# Locating the biaxial strain in the (110) plane that yields a desired in-plane stress for Na2Se (antifluorite)

The aim is an in-plane stress of 0.5 GPa (tolerance 0.1 GPa) for Na2Se (antifluorite), to be reached by varying the biaxial strain in the (110) plane. Calculations use PBEsol in VASP 6.6.1. Calculations are available only at -2, -1, +1 and +2 %.

At -1 %, the initial calculation yields -0.5 GPa. +1 % is chosen next because the value is too low and more stretching needs more tensile stress. This run gives 0.5 GPa. The search is complete after two runs, since this value matches the target within the tolerance.